To find which of 9 crystals of four elements reaches an effective hole mass of 1.881 mₑ (within 0.050 mₑ), candidates were run one by one with RPBE in VASP. Relaxation of the crystal structures had been carried out with r2SCAN beforehand.

The table below lists the band gap of each candidate, taken from earlier calculations.

| candidate | structure | band gap (eV) |
|---|---|---|
| CsCa4AsO3 | P-6m2 | 1.7 |
| CsK3Na4Se4 | P-43m | 2.0 |
| RbCa4AsO3 | P-6m2 | 1.5 |
| Mg2GeSnO6 | R3 | 2.8 |
| Y2TaNbO8 | C2 | 3.7 |
| Cs3KNa4Se4 | P-43m | 1.8 |
| CaZr2PbO6 | I-42m | 3.4 |
| NaCa4AsO3 | P-6m2 | 1.0 |
| BaZr2PbO6 | I-42m | 3.4 |

Guided by earlier results for crystals of four elements, where a larger band gap mostly came with a smaller effective hole mass, the search picks candidates accordingly.

1. First up is NaCa4AsO3, at 2.517 mₑ.
2. That is too high, so a crystal with a larger band gap is next: CsK3Na4Se4, with a band gap of 2.0 eV. It gives 3.402 mₑ.
3. CsK3Na4Se4 goes against the rule of thumb, showing that band gap does not fully determine the result. Further candidates follow. Next, Y2TaNbO8, picked for its larger band gap of 3.7 eV because the last value was too high. It returns 1.847 mₑ.

The crystal meets the requirement, so no further candidates are checked. Total: three runs.